This search covers 17 crystals of four elements. The aim is a band gap of 1.178 eV, within 0.200 eV, calculated with HSE06@PBE in GPAW, one crystal after another. We take structures that were relaxed beforehand with PBEsol, not with the method of these calculations.

The table below gives the mean atomic mass, known in advance, for each candidate.

| candidate | mean atomic mass (u) |
|---|---|
| KYHf2O6 (I-42m) | 58 |
| RbTlPb2I6 (P4/mmm) | 147 |
| Mg2Si2AsP3 (C2) | 34 |
| In2Cd3GeO8 (Cm) | 55 |
| AlIn4SbP4 (I-4) | 73 |
| Sr2ZrHfO6 (Pmma) | 54 |
| AlGa2B3N6 (P31m) | 24 |
| Mg6WSO12 (R-3) | 28 |
| Sr2TaBiO6 (C2/m) | 66 |
| Ga2Ag2SeS3 (C2) | 66 |
| Cd3HgSe3S (R3m) | 101 |
| Cs3TaNb2O9 (P4mm) | 61 |
| HfSi2GeO8 (Cmm2) | 36 |
| Cs2SnBrCl5 (I4mm) | 71 |
| LaAgSO (P4/nmm) | 74 |
| CsRbGe2Cl6 (Pm) | 58 |
| MgZn6CdO8 (Cm) | 41 |

Among crystals of four elements, a higher mean atomic mass mostly goes with a smaller band gap, according to earlier results. The search uses this to pick candidates. Starting candidate CsRbGe2Cl6. Result: 4.615 eV. Above target, so a higher mean atomic mass is next: Cd3HgSe3S (101 u) gives 1.086 eV. That matches 1.178 eV, and the search ends with this crystal after two runs.